Controlling the band gap of H3SeC4 (P2_1/c) by pressure

Calculations with HLE17 in VASP serve to find the pressure that brings the band gap of H3SeC4 (P2_1/c) to 2.37 eV, to within 0.02 eV. Before these calculations, the geometries were relaxed with r2SCAN+D3(BJ). Calculations are available only at 0, 1.5, 3 and 6 GPa, so the answer must be chosen from these settings.

At 0 GPa, the starting point, the result is 2.48 eV.

A value above the target at the extreme first setting leaves only the settings on one side. Of these, 1.5 GPa comes next and yields 2.36 eV. This agrees with the target of 2.37 eV within the tolerance, so the search ends after two runs.